Suppose we want the band gap of Li2ZrN2 (P-3m1) to be 3.055 eV, within 0.010 eV. At which biaxial strain in the (0001) plane does this happen? We find out through calculations with HSE06@PBE, run in GPAW. For these calculations we started from crystal structures that had been relaxed with PBEsol. Only -1.6, -0.8, 0, +0.8 and +1.6 % are available as settings for the runs, and any answer must be chosen from among them.

Our first calculation, at 0 %, yields 2.921 eV. That lies below the target, and one run alone cannot tell us the direction. A second run at -0.8 % gives 2.857 eV. If we draw a straight line through the two most recent results, it meets the target near +1.68 %. We therefore run at +1.6 %, the closest available setting, and get 3.108 eV. A straight line through the last two runs reaches the target at about +1.09 %. The nearest setting available is +0.8 %, and it gives 3.049 eV. That result is close enough to the target, 3.055 eV, and the search ends after four runs.